Calculations with PBEsol in VASP were run on 12 crystals of space group Immm, one at a time, to find one whose volume per atom reached 18.4 Å³ within 1.0 Å³. Known beforehand, the mean atomic mass of each candidate is listed below.

| candidate | mean atomic mass (u) |
|---|---|
| MgBH5 | 5.7 |
| Sr2BiSb2 | 125.5 |
| PdGe2S3 | 58.0 |
| RbCl | 60.5 |
| Br | 79.9 |
| LiSiI5 | 95.6 |
| ScAl2As3 | 53.9 |
| Al2GaN3 | 27.6 |
| Mg | 24.3 |
| Al | 27.0 |
| B2BiSb3 | 99.3 |
| Mg2BiAs2 | 81.5 |

Among crystals of space group Immm, a higher mean atomic mass had mostly gone with a larger volume per atom in earlier results. The search was steered by this.

A first calculation on Br gave a volume per atom of 30.8 Å³. Result too high. Moved to a lower mean atomic mass with Al (27.0 u): 16.2 Å³. The last two results, joined by a straight line, placed the target near a mean atomic mass of 35.0 u. The nearest candidate left, Al2GaN3 at 27.6 u, was run next and gave 8.7 Å³. The result for Al2GaN3 moved away from the target, against the rule of thumb, so the mean atomic mass was not all that counted. The search went on. To bring the value up toward the target, a higher mean atomic mass was tried: RbCl, at 60.5 u, which gave 35.1 Å³. Fitting a straight line to the last two results pointed to a mean atomic mass of about 39.7 u. Next was ScAl2As3, with 53.9 u, the nearest available. Result: 18.9 Å³. Its result lay within the tolerance, so this was the crystal looked for. The search ended after five runs.